Finding a crystal of chosen electronic permittivity among crystals of space group C2

Target: an electronic permittivity of 9.37, within 0.30, among 15 crystals of space group C2. Each candidate is calculated in turn using PBE in VASP 6.6.1. For each candidate, the minimum direct gap from earlier calculations is as follows.

| candidate | minimum direct gap (eV) |
|---|---|
| Cd4P6ICl | 1.5 |
| Si2SnO6 | 3.4 |
| Zr2GeO6 | 4.6 |
| Y2TaNbO8 | 4.0 |
| SiGe3O8 | 3.6 |
| Al2B3As5 | 1.6 |
| LiScN2O7 | 2.3 |
| Ti2GeO6 | 3.7 |
| Si2CO6 | 6.2 |
| TiGe2O6 | 4.1 |
| Si3GeO8 | 4.7 |
| MgSi2SnO7 | 3.3 |
| CsRbGa2S4 | 2.9 |
| SiO2 | 5.6 |
| Si3SnO8 | 3.4 |

Among crystals of space group C2, a larger minimum direct gap has mostly gone with a lower electronic permittivity in earlier results. The choice follows this. The search starts with Si3SnO8, which gives 2.47. That is too low. The next candidate has a smaller minimum direct gap: Cd4P6ICl (1.5 eV), which gives 9.57. That matches the target of 9.37 within the tolerance, so this is the crystal looked for, found after two runs.